Using VASP and HSE06, the band gap of 14 crystals that contain titanium is calculated one candidate at a time until a value of 3.97 eV within 0.20 eV is found. Known values of mean atomic mass for all candidates are given in the following table.

```
candidate                   mean atomic mass (u)
Zr2TiSnO8 (C222)                            39.8
TiPdSi (Pnma)                               60.8
Ba2ZrTiO6 (P4/mmm)                          51.0
TiSiO4 (I-4)                                23.3
Zr2HfTiS6O2 (C2)                            52.8
TiTa3C4 (Pm-3m)                             79.8
BaTiSe3 (cubic perovskite)                  84.4
Ba3Zr2TiO9 (P-3m1)                          52.4
TiPt (CsCl type)                           121.5
La2MgTiO6 (R-3)                             44.6
TiSi2 (I4/mmm)                              34.7
TiSiO4 (F-43m)                              23.3
Zr2HfTiS8 (C222)                            55.4
TiO2 (Pnma)                                 26.6
```

Among crystals that contain titanium, a higher mean atomic mass has mostly gone with a smaller band gap in earlier results. The choice of candidate is guided by this.

The first candidate is TiSi2, with a calculated band gap of 0.00 eV. A lower mean atomic mass is sought because the last value is too low. The candidate TiSiO4 (F-43m) (23.3 u) is taken and gives 5.93 eV. The last two results, joined by a straight line, point to a mean atomic mass of about 27.1 u. The candidate TiO2, with 26.6 u, lies closest and gives 4.13 eV. This crystal is therefore the one sought, and the search ends after three runs.